Tuning the mean nearest-neighbour distance of GaAlAs2 (P3m1) by pressure

At what pressure does the mean nearest-neighbour distance of GaAlAs2 (P3m1) reach 2.417 Å, within 0.004 Å? To be settled by r2SCAN calculations in VASP 6.6.1. Calculations are limited to the settings 0, 2, 4 and 8 GPa.

The first calculation, at 0 GPa, comes out at 2.454 Å.

4 GPa next, because the value is too high and pressure usually brings the atoms closer together. Result: 2.415 Å.

Inside the tolerance, so search finished. Total: two runs.